For Si2GeN4 (Pm), the aim is a minimum direct gap of 4.221 eV, within 0.030 eV, by adjusting the pressure. Each run is calculated with rev-vdW-DF2 in VASP. The geometries come from an earlier relaxation with PBE. Runs could be performed at 0, 5, 10 and 20 GPa and at no other settings.

The first run, at 0 GPa, gives 3.604 eV.

The first run, at the extreme end of the available settings, gives a value below the target, so only the settings on one side remain. The next is 5 GPa, which gives 3.827 eV.

Drawn through the last two runs, a straight line meets the target at about 13.8 GPa. The next run is at 10 GPa, the nearest setting, and gives 4.013 eV.

By a linear estimate from the last two runs, the target lies at about 15.6 GPa. The nearest setting, 20 GPa, yields 4.229 eV.

This falls within the tolerance, which concludes the search.